Goal: a band gap of 3.065 eV for Si3Ge3N8 (R3), within 0.020 eV, by adjusting the biaxial strain in the (0001) plane. All runs use PBEsol+D3 in SIESTA. The geometries come from a prior relaxation carried out with PBE. The available settings are -3.6, -2.4, -1.2 and 0 %. I cannot run the calculation at any other value.

The run at 0 % comes first and gives 2.857 eV.
Run one was made at the extreme setting and fell short of the target. With the remaining settings all on one side, -2.4 % came next. Its result was 3.104 eV.
Since the target falls between the values at -2.4 % and 0 %, I try -1.2 % next and get 3.013 eV.
No setting meets the target. Settings -2.4 % and -1.2 % are neighbours, and 3.065 eV falls between their results, yet both miss by more than the tolerance. I report -2.4 % as the closest, at 3.104 eV, and note that linear interpolation puts the target near -1.9 %.

The following table gives the complete sequence of runs, in the order I ran them.

```
strain (%)  band gap (eV)
0                   2.857
-2.4                3.104
-1.2                3.013
```